**Setting pressure so that ZnPt (P4/mmm) has the wanted Fermi velocity**

At which pressure does the Fermi velocity of ZnPt (P4/mmm) reach 11.587 ×10⁵ m/s, within 0.020 ×10⁵ m/s? We answer this with PBEsol calculations in VASP. Only the settings 0, 2.5, 5 and 7.5 GPa are available, so the search is limited to these values.

Run one is at 0 GPa. It gives 11.381 ×10⁵ m/s. The value from the first run, made at the extreme setting, is too low. With only one direction left, we take 2.5 GPa next. The result is 11.471 ×10⁵ m/s. The linear estimate from the last two runs puts the target near 5.7 GPa. We run at 5 GPa, the closest setting available, and get 11.554 ×10⁵ m/s. The last step went the right way but not far enough, so we go further, to 7.5 GPa. It gives 11.632 ×10⁵ m/s. The search stops here. The results for 5 GPa and 7.5 GPa, adjacent settings, enclose the target of 11.587 ×10⁵ m/s, but neither is close enough. We record 5 GPa, with 11.554 ×10⁵ m/s, as the closest, and estimate by linear interpolation that the target would be reached at about 6.1 GPa.